**TaCuS3 (Pnma): reaching a set minimum direct gap by adjusting biaxial strain in the (001) plane**

For TaCuS3 (Pnma), I want to know at which biaxial strain in the (001) plane the minimum direct gap equals 0.21 eV to within 0.02 eV. I run VASP 6.6.1 with optB88-vdW at a series of settings to find out. The starting point was a set of structures relaxed earlier with PBEsol. My runs are restricted to -2, -1, 0, +1 and +2 %.

At 0 % I get 0.40 eV.
The result lies above the target. To find out which way to go, I added a run at +1 %, with a result of 0.49 eV.
A straight line through the last two runs reaches the target at about -2.1 %. The nearest available setting is -2 %, which gives 0.20 eV.
This meets the target within the tolerance, so I concluded the search after three runs.